For 9 crystals of space group P-6m2, the aim is to find one with an elastic constant C13 of 96 GPa (tolerance 4 GPa). The elastic constant C13 was obtained one candidate at a time, using SevenNet-0 in SevenNet.

For each candidate, volume per atom is already known from earlier calculations and is listed here:

| candidate | volume per atom (Å³) |
|---|---|
| Mg2ZnCuO4 | 11.4 |
| LaGaIn | 26.9 |
| TaRh6Mo | 14.7 |
| Al5CuIr | 15.1 |
| Co2NiCu | 11.2 |
| LiSc4Pb | 23.5 |
| Ti2V | 15.9 |
| Gd2GaAu2As | 22.1 |
| Hf2V | 19.5 |

For crystals of space group P-6m2, earlier results show that a larger volume per atom mostly goes with a lower elastic constant C13. This was used to guide the choice.

Starting with Co2NiCu, a value of 144 GPa is found.

To bring the result down, Ti2V was tried, having a larger volume per atom of 15.9 Å³. It gives 93 GPa.

This crystal meets the tolerance and is the one that was looked for.